Goal: a minimum direct gap of 2.56 eV, within 0.05 eV, among 15 films with (100) faces. Candidates are run singly with PBEsol in GPAW 26.7.0.

Earlier calculations give the mean nearest-neighbour distance for each candidate:

| candidate | crystal structure | film | mean nearest-neighbour distance (Å) |
|---|---|---|---|
| CuAgAs2S2(100) | Pmn2_1 | 5.7 Å | 2.25 |
| SnO2(100) | rutile | 11.9 Å | 2.04 |
| Zn5Te4Se(100) | Imm2 | 6.4 Å | 2.51 |
| AlIn4As3P2(100) | C2 | 9.4 Å | 2.52 |
| Al2GaAs3(100) | I-4m2 | 10.0 Å | 2.45 |
| YAgTe2(100) | P-42_1m | 10.4 Å | 2.79 |
| Ag2S(100) | Cmcm | 7.0 Å | 2.41 |
| AlGa4As5(100) | Imm2 | 8.1 Å | 2.45 |
| SnSiO4(100) | I-4 | 10.5 Å | 1.70 |
| KMg3Tl2Bi3(100) | – | 7 Å, Tl at the surface | 3.02 |
| NaLiGa2Te4(100) | I-4 | 13.5 Å | 2.65 |
| SnPb2Se3(100) | I4/mmm | 4.3 Å | 2.81 |
| LiBeAs(100) | P4/nmm | 7.5 Å | 2.35 |
| AlIn2P3(100) | I-4m2 | 6.1 Å | 2.45 |
| GaIn2As3(100) | I-4m2 | 6.3 Å | 2.55 |

Earlier results for films with (100) faces show that those with a larger mean nearest-neighbour distance mostly have a smaller minimum direct gap. This guides the choice of the next candidate.

Starting with NaLiGa2Te4(100), the calculated minimum direct gap is 1.51 eV.

The result is below target. Next is CuAgAs2S2(100), with a smaller mean nearest-neighbour distance of 2.25 Å, giving 1.06 eV.

CuAgAs2S2(100) does not follow the rule of thumb. Its result moved away from the target, so mean nearest-neighbour distance alone does not decide. SnSiO4(100) follows, chosen for its smaller mean nearest-neighbour distance of 1.70 Å. Result: 2.58 eV.

This is close enough to 2.56 eV. The crystal sought has been found after three runs.